My aim was to find a crystal among 9 crystals that contain calcium with a minimum direct gap of 1.02 eV, allowing a deviation of 0.20 eV. Each candidate was calculated separately with r2SCAN in VASP 6.6.1. From earlier calculations, I already knew the formation energy of each candidate. These values are listed here:

| candidate | formation energy (eV/atom) |
|---|---|
| CaMoO4 (I4_1/a) | -2.79 |
| CaCo2Se4 (spinel) | -0.65 |
| CaPbF4 (R-3m) | -3.44 |
| Ca2ZrSnO6 (Pm) | -2.96 |
| Ca6Bi3Br2Cl (P31m) | -1.54 |
| Ba2CaTi3O9 (P-3m1) | -3.43 |
| CaWO4 (I4_1/a) | -2.87 |
| Ca2PF (P-3m1) | -2.04 |
| CaF2 (fluorite) | -4.26 |

Earlier results for crystals that contain calcium show that those with a higher formation energy mostly have a smaller minimum direct gap. I used this to guide my choice. My first calculation was for CaMoO4, with a result of 3.80 eV. Since the result was above the target, I moved to a higher formation energy and tried Ca6Bi3Br2Cl (-1.54 eV/atom), which gave 1.49 eV. The value was too high. I therefore picked CaCo2Se4, with a higher formation energy of -0.65 eV/atom, and got 1.07 eV. This crystal is the one I was looking for, so the search ended there.